Al2Ga4P3N3 (Pm): share of P replaced by Sb for a specified mean nearest-neighbour distance

The share of P replaced by Sb that brings the mean nearest-neighbour distance of Al2Ga4P3N3 (Pm) to 2.1801 Å ± 0.0070 Å is sought, using PET-MAD-S 1.6 in UPET 0.3.1. The answer must come from runs at 0, 33.3, 66.7 and 100 %, since these are the only settings that can be computed.

A first calculation at 33.3 % yields 2.0699 Å. Below target, direction unknown. Next run at 66.7 %: 2.0746 Å. The step moved toward the target but fell short, so 100 % is next: 2.1823 Å. The result lies within the tolerance, and no further runs are needed.